How the mean nearest-neighbour distance of ZnO (P4/mmm) depends on biaxial strain in the (001) plane

I ran rVV10 in VASP to find the biaxial strain in the (001) plane at which ZnO (P4/mmm) reaches a mean nearest-neighbour distance of 1.9787 Å. The tolerance was 0.0050 Å. The runs are limited to -2.4, -1.2, 0, +1.2 and +2.4 %.

I started at 0 %. That gives 2.0276 Å. Right now the value is too high. Since stretching a crystal usually moves its atoms apart, I moved to -1.2 %. The value there is 2.0033 Å. Drawing a straight line through the last two points puts the target near -2.4 %. The nearest setting I can use is -2.4 %. It gives 1.9790 Å. That result meets the target within the tolerance. No further runs are needed.

This table gives each run in the order I made it.

| strain (%) | mean nearest-neighbour distance (Å) |
|---|---|
| 0 | 2.0276 |
| -1.2 | 2.0033 |
| -2.4 | 1.9790 |